Using SIESTA with PBEsol, candidates among 8 crystals of the Cu3Au type are calculated one by one until one has a density of states near the Fermi level of 1.65 states/eV per atom, within 0.05 states/eV per atom. Known mean nearest-neighbour distance values for the candidates, from earlier calculations:

```
candidate  mean nearest-neighbour distance (Å)
AgMo3                                   2.7943
YSn3                                    3.2974
NiPd3                                   2.6806
InAu3                                   2.9481
MnPd3                                   2.7240
InCu3                                   2.6929
InAg3                                   2.9390
Ni3Pt                                   2.5461
```

Guide for the choice: in earlier results for crystals of the Cu3Au type, a larger mean nearest-neighbour distance mostly comes with a lower density of states near the Fermi level.

1. For InCu3, taken first, the density of states near the Fermi level is 0.28 states/eV per atom.
2. To bring the value up, Ni3Pt is chosen (mean nearest-neighbour distance 2.5461 Å, smaller). Result: 1.62 states/eV per atom.

Close enough to 1.65 states/eV per atom, so this crystal is the answer. Stopped after two runs.